## Which biaxial strain in the (001) plane sets the density of WSiC2 (I-42d) to a given value

For WSiC2 (I-42d), I searched for the biaxial strain in the (001) plane that gives a density of 8.347 g/cm³ within 0.007 g/cm³, using MACE-MPA-0 in MACE 0.3.16. There are no runs outside -2, -1, 0, +1 and +2 %, so intermediate settings cannot be checked.

I began at 0 % and got 8.384 g/cm³.

The last value is too high, and stretching a crystal usually lowers its density. The next setting is therefore +1 %, with a result of 8.349 g/cm³.

The target was 8.347 g/cm³, and this result is within the tolerance, which ends the search.